The question is which pressure brings the density of NbNiSi2Ge2 (C2) to 6.714 g/cm³, within 0.040 g/cm³. Calculations with PBEsol in VASP answer it. Runs are possible only at 0, 5, 10 and 20 GPa.

Run one is at 20 GPa. It gives 7.524 g/cm³. So far the result is too high. Since pressure raises the density, the next setting is 5 GPa. It gave 6.960 g/cm³. A straight line through the last two runs reaches the target near -1.5 GPa. The nearest available setting is 0 GPa. It gives 6.704 g/cm³. This is close enough to 6.714 g/cm³. The search is complete.